**Looking through crystals of space group Pm for a given formation energy**

The aim is to find, among 10 crystals of space group Pm, a crystal whose formation energy is -0.594 eV/atom within 0.020 eV/atom. We calculate one candidate after another, using PBEsol in VASP. The following table summarises what earlier calculations tell us about the volume per atom of each candidate.

| candidate | volume per atom (Å³) |
|---|---|
| TiNiIr2Si4 | 13.74 |
| CoPd4PtGe3 | 14.28 |
| Al8As5P3 | 21.96 |
| Mg2In2HgSi | 21.87 |
| MgZn2CdTe4 | 30.80 |
| Ni4Pt4Si5Ge3 | 13.88 |
| Ni3PdRu4Si4 | 12.23 |
| Ge4Bi3SbSe10 | 26.49 |
| Sc2AlIn3N6 | 11.45 |
| ZrSi2N4 | 12.12 |

Previous results for crystals of space group Pm point to a simple trend, in which those with a larger volume per atom mostly also have a higher formation energy. The choice of candidates follows this trend.

Our first choice is Ge4Bi3SbSe10. Its formation energy is -0.241 eV/atom. The value is too high. Mg2In2HgSi has a smaller volume per atom, namely 21.87 Å³, so it comes next, giving -0.035 eV/atom. For Mg2In2HgSi the result moved the wrong way, against the rule of thumb, which shows that the volume per atom does not settle everything. The search continues. To bring the result down, we choose Sc2AlIn3N6, whose volume per atom is smaller at 11.45 Å³. The calculation gives -0.764 eV/atom. A straight line through the last two results puts the target at a volume per atom of about 13.88 Å³. Of the candidates left, Ni4Pt4Si5Ge3 comes nearest (13.88 Å³), and it gives -0.582 eV/atom. So this is the crystal in question, and no further candidates need to be checked.